**Picking a crystal by effective hole mass among crystals of space group R3m**

Among 10 crystals of space group R3m, I looked for one with an effective hole mass of 0.195 mₑ, give or take 0.010 mₑ. Each candidate was calculated separately with RPBE in SIESTA. Before these calculations, the structures had been relaxed with PBEsol, which is another method. These are the band gap values from earlier calculations, one per candidate:

| candidate | band gap (eV) |
|---|---|
| MgZn3CdTe5 | 1.4 |
| AlGa2In2N5 | 0.7 |
| SiC | 1.9 |
| AlGa6As4P3 | 1.2 |
| AlGa2In2P5 | 1.1 |
| MgCd3Hg3Te7 | 0.4 |
| Y2Sc2InN5 | 0.6 |
| Si9Ge5 | 0.5 |
| MgZn3CdSe5 | 1.4 |
| Al2Ga5As6P | 1.2 |

For crystals of space group R3m, earlier results suggest that those with a larger band gap mostly have a larger effective hole mass too. That helps narrow down which candidate to try.

1. The first calculation is for MgZn3CdTe5. It gives 0.323 mₑ.
2. That's too high, so next is a crystal with a smaller band gap: AlGa6As4P3, at 1.2 eV. It gives 0.201 mₑ.

It's within the tolerance, so this is the one. Total: two runs.